I looked for the biaxial strain in the (001) plane at which the minimum direct gap of NaMgAs (P4/nmm) comes to 0.85 eV, within 0.01 eV, using LDA in FLEUR MaX-R8.1. The structures used here were relaxed beforehand with PBE. Settings other than -2.4, -1.2, 0, +1.2 and +2.4 % cannot be run.

The first setting is 0 %. The result is 0.79 eV. That is too low, and one run does not show which way to go, so the second run is at +1.2 %. It gives 0.76 eV.

The last two runs give a linear estimate of about -2.4 %. The next run is at -2.4 %, the nearest setting, and gives 0.85 eV. This lies within the tolerance of the target, which ends the search.

The runs above, in the order they were done:

| strain (%) | minimum direct gap (eV) |
|---|---|
| 0 | 0.79 |
| 1.2 | 0.76 |
| -2.4 | 0.85 |